Goal: among 13 crystals that contain boron, find one with a formation energy of -1.120 eV/atom (tolerance 0.060 eV/atom). Each candidate is calculated separately in VASP at the r2SCAN level.

From previous calculations, the mean nearest-neighbour distance of each candidate is listed below.

| candidate | structure | mean nearest-neighbour distance (Å) |
|---|---|---|
| ThCr2B6 | Immm | 1.9570 |
| Al2BP3 | P3m1 | 2.1754 |
| TaNiB2 | Pnma | 2.0065 |
| Nb5MoB3C3 | P3m1 | 2.2078 |
| AlB3Sb2As2 | Pm | 2.2172 |
| CdGeB4 | Pmmm | 2.0686 |
| VCrB2 | P-1 | 1.9722 |
| GaB2Sb2As | Imm2 | 2.2146 |
| Nb3B2C | Amm2 | 1.9627 |
| GaBSb2 | R3m | 2.3885 |
| TaGe2B | P3m1 | 2.2696 |
| Sc2BN3 | P3m1 | 1.8274 |
| AlB3N4 | P6_3mc | 1.6186 |

Choice of candidate uses a trend from earlier results: among crystals that contain boron, those with a larger mean nearest-neighbour distance mostly have a higher formation energy.

Run 1 is Al2BP3. Result: -0.403 eV/atom. Since the value is too high, a crystal with a smaller mean nearest-neighbour distance is chosen next. This is ThCr2B6, with 1.9570 Å, and it gives -0.545 eV/atom. The result is above target. Next comes Sc2BN3, whose mean nearest-neighbour distance is smaller at 1.8274 Å, and it gives -1.152 eV/atom. Match found. The search ends with this crystal.